The target is a Poisson's ratio of 0.179 for Mg2Pb (antifluorite), within 0.003. The setting to vary is the share of Pb replaced by Ge. Each run uses PBEsol in VASP 6.6.1. Runs are possible only at 0, 25, 50, 75 and 100 %.

First run: 25 %. Result: 0.237.
Too high. One point cannot show the direction. We try 0 % and get 0.245.
Wrong direction. The next run is at 50 %, on the other side. It gives 0.218.
The value moved toward the target but did not reach it. A run further on, at 75 %, gives 0.198.
A linear estimate from the last two runs gives about 99 %. The closest setting we can use is 100 %. The result is 0.179.
The value lies within the tolerance, so we stop.